The aim is to find the biaxial strain in the (110) plane at which GaN (zinc blende) has a band gap of 1.80 eV, within 0.01 eV. The runs use PBEsol in VASP 6.6.1. Calculations are available only at -2.4, -1.2, 0, +1.2 and +2.4 %.

The search starts at −1.2 %. This gives 1.78 eV. The value is below the target. The direction is not yet known, so a second run follows at 0 %. The result is 1.73 eV. The target lies in the other direction. The next run is made at −2.4 %. It gives 1.80 eV. This is close enough to the target. The search took three runs in all.